The strain along [111] under uniaxial stress is sought at which GaCo (CsCl type) has a transverse strain of 0.34 %, with a tolerance of 0.04 %. Calculations with PBEsol in SIESTA decide the question. Runs can be performed at -1.6, -0.8, +0.8 and +1.6 %, and at no other setting.

A first calculation at +0.8 % returns -0.18 %. It is known that a crystal that is stretched in one direction usually shrinks across it. With the present value too low, the next run uses -0.8 % and gives 0.18 %. A straight line through the two most recent runs puts the target at roughly -1.51 %. The next run uses -1.6 %, the closest possible setting, and yields 0.36 %. The tolerance is met, and no further runs are needed. The search took three runs.